For K2SnBiAsS6 (P3), the band gap depends on the biaxial strain in the (0001) plane. The aim is to find the setting that gives 1.739 eV within a tolerance of 0.010 eV, and HSE06@PBE calculations in GPAW 26.7.0 are used for this. Before the values were computed, the structures were relaxed with r2SCAN. It is assumed that runs are possible at 0, +1, +2 and +3 % and at no other settings.

A starting value of 1.874 eV is obtained at 0 %. The first run is made at an extreme setting and yields a value that is too high. The remaining settings all lie on one side of it, so +2 % is chosen next. The result is 1.738 eV. The required value, 1.739 eV, is reproduced within the tolerance, and the search is concluded. Interpolation between the calculated points places exactly 1.739 eV at roughly +1.99 %.